This experiment searches 13 crystals that contain beryllium for a linear thermal expansion coefficient at 300 K of 10.48 ×10⁻⁶/K, with a tolerance of 0.40 ×10⁻⁶/K. The linear thermal expansion coefficient at 300 K of each candidate is obtained separately with PBEsol in Quantum ESPRESSO. The formation energy of each candidate is known from earlier calculations and is listed below.

| candidate | structure | formation energy (eV/atom) |
|---|---|---|
| BeTe | zinc blende | -0.35 |
| ZnBeS2 | P3m1 | -0.92 |
| Be2TeSe | I-42d | -0.55 |
| BeS | zinc blende | -1.12 |
| ZnBe2Cu3 | P-3m1 | -0.07 |
| ZnBeS2 | P-4m2 | -0.94 |
| Be5Pt | F-43m | -0.48 |
| Be5Pd | F-43m | -0.33 |
| Be3CdTe4 | P-43m | -0.30 |
| LiBeAs | P4/nmm | -0.49 |
| Be5Co | F-43m | -0.18 |
| BeO | wurtzite | -2.83 |
| BeO | P4_2/mnm | -2.82 |

Among crystals that contain beryllium, earlier calculations indicate that a higher formation energy usually goes with a larger linear thermal expansion coefficient at 300 K, and the search is guided accordingly.

Be2TeSe is calculated first, giving a linear thermal expansion coefficient at 300 K of 6.87 ×10⁻⁶/K.

Since the value lies below the target, ZnBe2Cu3 is chosen for its higher formation energy of -0.07 eV/atom. Its result is 14.83 ×10⁻⁶/K.

The last two results, taken on a straight line, point to a formation energy of about -0.33 eV/atom. The next candidate is therefore Be5Pd (-0.33 eV/atom), giving 10.63 ×10⁻⁶/K.

That identifies the crystal in question, and the search stops here.